Search over strain along [0001] under uniaxial stress for a chosen volume per atom of La2SeO2 (P-3m1)

The question is which strain along [0001] under uniaxial stress brings the volume per atom of La2SeO2 (P-3m1) to 20.311 Å³, within 0.010 Å³. Each run uses PBEsol in VASP 6.6.1. The search is limited to runs at 0, +0.75, +1.5 and +2.25 %.

Starting at 0 % gives 20.110 Å³. The current value is too low. As stretching a crystal usually gives it more volume, the search steps to +0.75 % and obtains 20.173 Å³. A linear estimate from the last two runs puts the target near +2.39 %. The closest setting, +2.25 %, yields 20.306 Å³. That is close enough to 20.311 Å³, within tolerance, so no further run is made.